### Worked solution: a target mean nearest-neighbour distance among crystals of space group P-3m1

Question: which of these 13 crystals of space group P-3m1 reaches a mean nearest-neighbour distance of 2.7409 Å, within 0.0200 Å? I answer it by calculating candidates one by one with PBE+D3(BJ) in VASP. For every candidate the mean atomic mass is known beforehand:

| candidate | mean atomic mass (u) |
|---|---|
| HfSeS | 96.5 |
| Sn2TeSe2S | 92.5 |
| ZrPt4Se10 | 110.8 |
| SnPb3I8 | 146.3 |
| Bi4SeS | 157.8 |
| ZnB2I8 | 100.2 |
| TiSn2S6 | 53.1 |
| TaMoS4 | 67.5 |
| Zr2Hf2SnS10 | 65.2 |
| Zr2TeSe3 | 91.2 |
| Zr3Se4S2 | 72.6 |
| Sb2Te | 123.7 |
| Sb2S3 | 67.9 |

Among crystals of space group P-3m1, a higher mean atomic mass has mostly gone with a larger mean nearest-neighbour distance in earlier results, and this guides my choice.

For Bi4SeS, my first candidate, I obtain 2.9802 Å. Too high. I move to a lower mean atomic mass and choose Sb2Te (123.7 u), which gives 2.9918 Å. The value for Sb2Te moved the wrong way. The mean atomic mass is clearly not the only thing that counts, and I continue. To bring the value down I need a lower mean atomic mass, so I calculate Zr2TeSe3 (91.2 u) and find 2.7364 Å. This crystal is the answer, and I need no further candidates.